Using PBE in GPAW, we search 14 crystals that contain niobium for one with a formation energy of -1.074 eV/atom, allowing a deviation of 0.100 eV/atom. Candidates are calculated one at a time.

The table below collects the mean nearest-neighbour distance of the candidates, taken from earlier calculations.

| candidate | mean nearest-neighbour distance (Å) |
|---|---|
| TaNb2C3 (P-3m1) | 2.2325 |
| NbPb2BiO6 (P4/mmm) | 2.2434 |
| TiNbO4 (P-4m2) | 1.9605 |
| Nb2GeSn (P3m1) | 2.8413 |
| LuNbTe2 (P-3m1) | 2.8880 |
| Nb2RuC (P6_3/mmc) | 2.3273 |
| NbW2Si6 (C2/m) | 2.6460 |
| Na2TaNbO6 (P4mm) | 2.0610 |
| TaNbSe3 (P2_1/m) | 2.5852 |
| Hf3TaNbMn (R3m) | 2.5987 |
| Ta2NbN3 (P-6) | 2.0898 |
| TaNb3P4 (Pmm2) | 2.5412 |
| NbVPC (R3m) | 2.2219 |
| NbMo2Si6 (C222) | 2.5594 |

In earlier results for crystals that contain niobium, the mean nearest-neighbour distance and the formation energy mostly rise together, so a larger mean nearest-neighbour distance points to a higher formation energy. This guides the choice.

For TaNbSe3, the first candidate, the calculated formation energy is -0.814 eV/atom. That is too high. Moving to a smaller mean nearest-neighbour distance, we take TaNb3P4, whose mean nearest-neighbour distance is 2.5412 Å. Its result is -1.025 eV/atom. The search ends here, as this crystal matches what we were looking for.